# Search for a target electron mean free path at 300 K among crystals of space group P4/mmm

The question considered is which of 9 crystals of space group P4/mmm reaches an electron mean free path at 300 K of 12.0 nm, with a tolerance of 0.5 nm. The electron mean free path at 300 K is computed candidate by candidate, with PBEsol in the unnamed code. Earlier calculations give the following values of Fermi velocity for the candidates.

| candidate | mean Fermi velocity (×10⁵ m/s) |
|---|---|
| TiGa | 4.25 |
| InNiAu2 | 5.35 |
| NbRhIr2 | 6.12 |
| CuIr2W | 5.32 |
| MgTaPt2 | 6.46 |
| Ti2CN | 6.12 |
| AgIr2W | 5.26 |
| TiW3 | 6.07 |
| TaW2Mo | 7.89 |

Earlier results for crystals of space group P4/mmm show that those with a higher Fermi velocity mostly have a longer electron mean free path at 300 K. This guides the choice of the next candidate.

CuIr2W is taken first. Its electron mean free path at 300 K comes out as 5.2 nm. Since the result is below target, NbRhIr2 is chosen for its higher Fermi velocity of 6.12 ×10⁵ m/s. It gives 16.7 nm. The straight line through the two most recent results reaches the target at a Fermi velocity of about 5.79 ×10⁵ m/s. TiW3, whose Fermi velocity of 6.07 ×10⁵ m/s is nearest, yields 12.3 nm. The result is close enough to 12.0 nm, so this is the crystal that was looked for. The search took three runs.